### Minimum direct gap of BN (P6_3/mmc) as a function of strain along [1-100] under uniaxial stress

The aim is to find the strain along [1-100] under uniaxial stress at which BN (P6_3/mmc) has a minimum direct gap of 6.57 eV within 0.01 eV, using evGW0@r2SCAN calculations in VASP. Lattice parameters and atomic positions were fixed at the values from an r2SCAN+rVV10 relaxation. Runs are available only at 0, +1.2, +2.4 and +3.6 %.

At 0 %, the starting point, the result is 6.64 eV.
The first result, obtained at the outermost setting, exceeds the target. All remaining settings therefore lie in one direction, and the next run, with +1.2 %, gives 6.57 eV.
The value falls inside the tolerance, and the search ends here.